The search here runs through 15 crystals that contain selenium, looking for an entropy at 298 K of 47.44 J/(K·mol of atoms) within 1.00 J/(K·mol of atoms). Each candidate is calculated in turn with PBEsol, using VASP 6.6.1.

Each candidate comes with a known mean atomic mass, shown in the following table.

| candidate | structure | mean atomic mass (u) |
|---|---|---|
| Li2Se | antifluorite | 30.95 |
| Ba4TeSe3 | Pm-3m | 114.23 |
| CdHgTeSe | R3m | 129.89 |
| Hg4Te3Se | P-43m | 158.02 |
| AlInHgSe4 | I-4 | 94.04 |
| MgCd2Te2Se | P3m1 | 97.22 |
| TlAgSe | Pnma | 130.41 |
| Cd4Se3S | P-4m2 | 89.83 |
| Zn3HgSe4 | P-43m | 89.08 |
| Y2SeS | P4/mmm | 72.21 |
| CaSe | rock salt | 59.52 |
| Sc2SeS | P4/mmm | 50.24 |
| MgSe | wurtzite | 51.64 |
| MgZnSe2 | P3m1 | 61.91 |
| Be4SeS3 | P-43m | 26.40 |

A useful pattern holds for crystals that contain selenium in earlier results: a higher mean atomic mass mostly comes with a higher entropy at 298 K.

To begin, TlAgSe is calculated. Its entropy at 298 K is 53.79 J/(K·mol of atoms).

Above the target, then. Next in line is Ba4TeSe3, chosen for its lower mean atomic mass of 114.23 u, and it gives 47.31 J/(K·mol of atoms).

Finally, Ba4TeSe3 hits the mark with 47.31 J/(K·mol of atoms), and no further runs are needed.